Finding the biaxial strain in the (0001) plane that gives MnSnO3 (R-3) a chosen volume per atom

At which biaxial strain in the (0001) plane does the volume per atom of MnSnO3 (R-3) come to 12.39 Å³, within 0.01 Å³? This is answered with SevenNet-l3i5 in SevenNet 0.13.0. The calculations cover only the settings -2.25, -1.5, -0.75 and 0 %.

The search starts at 0 %. This gives 12.57 Å³. The result so far is too high. Since stretching a crystal usually gives it more volume, the next setting is -1.5 %. It gives 12.39 Å³. This meets the target of 12.39 Å³ within the tolerance. The search is complete.